A search of crystals that contain gallium for a given effective electron mass

Task: find which of 12 crystals that contain gallium has an effective electron mass of 0.253 mₑ, within 0.020 mₑ. Effective electron mass is calculated one candidate at a time with r2SCAN+rVV10 in VASP 6.6.1. Crystal structures were relaxed beforehand with PBE+D3(BJ). The candidates and their minimum direct gaps, from earlier calculations:

```
candidate    structure  minimum direct gap (eV)
Ga2TeSe          P-6m2                    0.514
GaIn3Se4          P3m1                    0.704
Ga8TeSe7          P3m1                    0.933
GaBPN            P-6m2                    1.052
GaIn3TeSe3        P3m1                    0.631
GaB5Sb3N3           C2                    1.017
Ga6In2TeSe7       P3m1                    0.770
Ga3InTe2Se2       P3m1                    0.642
GaS             P6_3mc                    2.099
GaInSeS          P-3m1                    1.024
GaIn3Se2S2        P3m1                    0.959
GaIn5Te2Se4         Cm                    0.457
```

In earlier results for crystals that contain gallium, the minimum direct gap and the effective electron mass mostly rise together. A candidate with a larger minimum direct gap is therefore expected to have a larger effective electron mass.

1. The search starts with GaInSeS: effective electron mass is 0.155 mₑ.
2. The result is below target. Next is GaBPN, with a larger minimum direct gap of 1.052 eV, giving 0.245 mₑ.

With this result inside the tolerance, this crystal is the answer. The search ends.